**Finding the thickness of a film with (001) faces that gives BaSi2 (P4_332) a target mean nearest-neighbour distance**

The mean nearest-neighbour distance of BaSi2 (P4_332) depends on the thickness of a film with (001) faces, and PBEsol runs in the unnamed code are used to find where it reaches 2.65 Å, within 0.01 Å. Calculations can be performed at 5, 8.3, 11.7 and 15 Å only.

The search starts at 5 Å, where the result is 2.62 Å. With the first run at an end of the range and its value too low, only one direction is left to explore. The workflow continues with 11.7 Å: 2.67 Å.

Between 5 Å and 11.7 Å the result crosses the target, so 8.3 Å is tried next and gives 2.64 Å. The result matches the target 2.65 Å within the tolerance, so no further runs are needed.